## Locating the share of B replaced by Al at which BN (wurtzite) reaches a target lattice parameter c

The question is which share of B replaced by Al brings the lattice parameter c of BN (wurtzite) to 4.81 Å, within 0.04 Å. Calculations with PBEsol in VASP 6.6.1 answer it. Runs are available only at 0, 25, 50, 75 and 100 %.

At 0 % the result is 4.21 Å.

The first run used the setting at one end of the range, and its value came out too low. That leaves only the settings on one side, so 50 % is tried next. It gives 4.62 Å.

By a linear estimate the target lies at about 73 %. The next run is at the nearest available setting, 75 %: 4.81 Å.

The result lies within tolerance. Total: three runs.

Runs, in order of execution:

\begin{tabular}{lr}
\hline
share replaced (\%) & c (Å) \\
\hline
0 & 4.21 \\
50 & 4.62 \\
75 & 4.81 \\
\hline
\end{tabular}